Using PBEsol in VASP, we seek the share of Sr replaced by Ca for which the lattice parameter a of BaSr3Sb2O (I4mm) comes to 4.80 Å, allowing a tolerance of 0.02 Å. Because the runs could be performed only at 0, 33.3, 66.7 and 100 %, the search for the wanted value is restricted to these settings.

The search opens with a run at 33.3 %, which gives 4.93 Å. This is too high, and a single run does not show which way to go, so a second run is made at 66.7 %. It gives 4.84 Å. The previous step moved toward the target without reaching it, so we continue to 100 %, which yields 4.74 Å. Neither 66.7 % nor 100 % meets the target within the tolerance, even though these neighbouring settings give results on either side of 4.80 Å. The smaller deviation belongs to 66.7 %, which gives 4.84 Å, while a straight line between the two results reaches the target near 80 %.

All of these runs are collected in the following table in the order in which they were carried out.

```
share replaced (%)	a (Å)
33.3	4.93
66.7	4.84
100	4.74
```